Among 13 crystals that contain oxygen, you look for a maximum zone-centre phonon frequency without LO shift of 787.6 cm⁻¹, with a tolerance of 20.0 cm⁻¹. The calculations run one by one in MACE with MACE-MPA-0+D3(BJ). The following table shows, for each candidate, the mean nearest-neighbour distance that earlier calculations report.

\begin{tabular}{lr}
\hline
candidate & mean nearest-neighbour distance (Å) \\
\hline
ZrZnO3 (R3c) & 2.025 \\
SrSn2PbO6 (Pmm2) & 2.161 \\
LaTiAl2O6 (I-42m) & 1.968 \\
La2ZnO4 (I4/mmm) & 2.138 \\
BaSnO3 (cubic perovskite) & 2.251 \\
Hf2SiSnO8 (I-4m2) & 1.847 \\
LuYAl2O6 (P-3m1) & 1.929 \\
Sr4Sb2O (I4/mmm) & 2.823 \\
La5AlO9 (P3m1) & 2.305 \\
Bi4Te3O3 (R3m) & 2.695 \\
Ti2SnPb3O9 (Cm) & 2.040 \\
SrAgPO4 (Cmcm) & 1.808 \\
AlGaBi2O6 (R-3) & 2.025 \\
\hline
\end{tabular}

We pick candidates with a simple rule that holds for crystals that contain oxygen: a larger mean nearest-neighbour distance usually comes with a lower maximum zone-centre phonon frequency without LO shift.

For SrSn2PbO6, the first candidate, you obtain 724.9 cm⁻¹.

Since the value falls short of the target, ZrZnO3 comes next, with a smaller mean nearest-neighbour distance of 2.025 Å. It gives 713.6 cm⁻¹.

The rule of thumb fails for ZrZnO3, whose result lies further from the target. Other factors besides the mean nearest-neighbour distance matter, and the search continues. To raise the value, you take LaTiAl2O6, with a smaller mean nearest-neighbour distance (1.968 Å), and obtain 786.9 cm⁻¹.

That matches the target of 787.6 cm⁻¹, and the search ends after three runs.